**Searching over strain along [100] under uniaxial stress for a target density in K2AgBi (Cmcm)**

I looked for the strain along [100] under uniaxial stress at which K2AgBi (Cmcm) has a density of 4.46 g/cm³, allowing 0.01 g/cm³ either way, and used PBE in Quantum ESPRESSO for every run. Runs can be done at -1.5, -0.75, 0, +0.75 and +1.5 % and at no other setting.

The search began at 0 %, with a result of 4.43 g/cm³. The value so far is too low. Since stretching a crystal usually lowers its density, I moved to −0.75 %, which gave 4.46 g/cm³. Since this lies within the tolerance, no further runs were needed. The search took two runs in total.